At which thickness of a film with (110) faces does the ionisation energy of PbSe (rock salt) come to 4.704 eV within 0.006 eV? This was determined from a series of PBEsol calculations performed with the unnamed code. Runs are available at 4.4, 8.7, 13.1 and 17.5 Å and at no other settings.

The first run, at 4.4 Å, gives 4.820 eV. Since the first run was made at an extreme setting and the value obtained was too high, the remaining settings all lie on one side. Of these, 13.1 Å is the next, and it gives 4.703 eV. With the target of 4.704 eV now matched within the tolerance, the search ends after two runs.